## Finding the share of Se replaced by S at which Se (P3_221) reaches a given band gap

We wish to determine the share of Se replaced by S for which Se (P3_221) has a band gap of 1.04 eV, allowing a tolerance of 0.03 eV. Each trial is a calculation with PBE+D3(BJ), carried out in VASP. The search is restricted to the settings at which runs can be performed, namely 0, 33.3, 44.4 and 77.8 %.

The calculation at 77.8 %, our starting point, gives 1.50 eV. The first run was made at the extreme setting, and the value obtained is too high. Only settings on one side remain, so 33.3 % is taken next. It gives 0.96 eV. A linear estimate from the last two results places the target near 40 %. We therefore run at 44.4 %, the nearest setting available, and obtain 1.03 eV. This agrees with the target within the tolerance, and the search concludes.